### Searching among crystals that contain tin for a crystal with a chosen mean nearest-neighbour distance

Target for this search: a mean nearest-neighbour distance of 1.7173 Å, within 0.0500 Å, among 13 crystals that contain tin. Candidates are calculated in turn with PET-OMat-S in UPET 0.3.1.

Known values of mean atomic mass for the candidates are collected below.

```
candidate          mean atomic mass (u)
ZnSnAsP (Cc)                       72.5
CuAuPd4Sn2 (Amm2)                 115.5
CdSnP2 (P3m1)                      73.3
SnSb (P6/mmm)                     120.2
CdHgSnSe3 (P3m1)                  111.4
KLaSn2O6 (Amm2)                    51.1
Ba3Al2Sn2 (Immm)                  100.5
SnPN3 (Amm2)                       38.3
Mo3Ge5Sn2 (I-4m2)                  88.8
Zr3Sn3N8 (R3)                      53.0
SnSiO4 (I-4)                       35.1
Si2Ge2SnC (I-4m2)                  55.4
CuAuPdSn (P3m1)                   121.4
```

Earlier results for crystals that contain tin show that those with a higher mean atomic mass mostly have a larger mean nearest-neighbour distance. This guides the choice among the candidates. Starting with Ba3Al2Sn2, the calculation gives 3.0962 Å. Since the result is too high, SnPN3 is chosen next for its lower mean atomic mass of 38.3 u, and it gives 1.7324 Å. This crystal is the one that was looked for, and the search ends here.